**Which pressure gives AuSi4 (Ccce) the volume per atom we want**

We want the pressure at which AuSi4 (Ccce) has a volume per atom of 15.14 Å³, give or take 0.10 Å³. I used PBEsol in VASP to find it. I can only run it at 0, 2.5, 5 and 10 GPa.

At 0 GPa, the first result is 15.98 Å³.

Right now the value is too high. Since pressure lowers the volume per atom, I moved to 2.5 GPa. The value there is 15.65 Å³.

A straight line through the last two runs reaches the target at about 6.4 GPa. The nearest available setting is 5 GPa, which gives 15.35 Å³.

The change went the right way but fell short. Going on to 10 GPa gives 14.84 Å³.

So there is no setting that works. 15.14 Å³ lies between what 5 GPa and 10 GPa give, and they are adjacent. Both results are outside the tolerance. Of the two, 5 GPa is closer at 15.35 Å³. A straight-line estimate gives about 7.1 GPa for the target.

Here are all the runs, in the order I made them.

```
pressure (GPa),volume per atom (Å³)
0,15.98
2.5,15.65
5,15.35
10,14.84
```